# Finding the biaxial strain in the (010) plane that gives SrHfCu8Ge2 (Cmmm) a wanted density

We want the density of SrHfCu8Ge2 (Cmmm) to come to 8.96 g/cm³, within 0.01 g/cm³, by changing the biaxial strain in the (010) plane. Calculations with PBEsol in VASP 6.6.1 show when it does. Only the settings -2.4, -1.6, -0.8 and 0 % are available for runs.

At 0 %, the first result is 8.72 g/cm³.

The value is too low. Since stretching a crystal usually lowers its density, the next setting to try is -1.6 %, which gives 8.88 g/cm³.

A straight line through the last two runs reaches the target at about -2.40 %. The nearest available setting is -2.4 %, which gives 8.96 g/cm³.

That is close enough to 8.96 g/cm³, so we stop.